**Biaxial strain in the (100) plane as a means of setting the strain normal to the plane of Cu2HgGeS4 (I-42m)**

We seek the biaxial strain in the (100) plane at which the strain normal to the plane of Cu2HgGeS4 (I-42m) equals 1.28 % to within 0.20 %. The calculations use HSE06 as implemented in the unnamed code. Runs are limited to -2, -1, +1 and +2 %, and no intermediate settings are available.

The initial calculation at -2 % yields 2.44 %.

So far the value is too high. It is known that a crystal that is stretched in a plane usually gets thinner across it. The search therefore moves to -1 %, which gives 1.22 %.

This lies within the tolerance, and the search is complete after two runs in total.

Interpolated between the calculated points, 1.28 % is reached at about -1.05 %.